The task was to find, among 14 films with (100) faces, one whose ionisation energy was 5.9 eV within 0.2 eV. Candidates were calculated one at a time with PBE in VASP.

Each candidate's mean nearest-neighbour distance, taken from earlier calculations, is given in the table.

| candidate | crystal structure | film | mean nearest-neighbour distance (Å) |
|---|---|---|---|
| AlGa3InP5(100) | – | 9 Å, In at the surface | 2.405 |
| AlGa2As2N(100) | I-4m2 | 3.8 Å | 2.166 |
| Li2AgSb(100) | Cmcm | 12.1 Å | 2.758 |
| Mg3ZnO4(100) | I4/mmm | 10.7 Å | 2.116 |
| Cd5Te2S3(100) | I-4m2 | 4.4 Å | 2.577 |
| GeO2(100) | rutile | 4.5 Å | 1.837 |
| ZnGeN2(100) | Pna2_1 | 11.0 Å | 1.868 |
| Na2ZnSnSb2(100) | – | 9 Å, Sn at the surface | 2.936 |
| Al5As2P3(100) | Imm2 | 4.0 Å | 2.331 |
| AlGa4P5(100) | I-4 | 17.4 Å | 2.380 |
| SiGeO4(100) | Cmmm | 12.3 Å | 1.783 |
| Ga2AsP(100) | Pmn2_1 | 4.0 Å | 2.343 |
| MgSiO3(100) | C2/m | 18.9 Å | 1.717 |
| Al3Ga2As3P2(100) | Imm2 | 6.0 Å | 2.400 |

The choice was guided by earlier results for films with (100) faces: a larger mean nearest-neighbour distance mostly went with a lower ionisation energy.

For the first candidate, SiGeO4(100), the ionisation energy came out as 8.0 eV. Too high: the next choice was Al5As2P3(100), whose mean nearest-neighbour distance was larger at 2.331 Å. The result was 5.9 eV. This was the crystal being looked for, and the search ended there.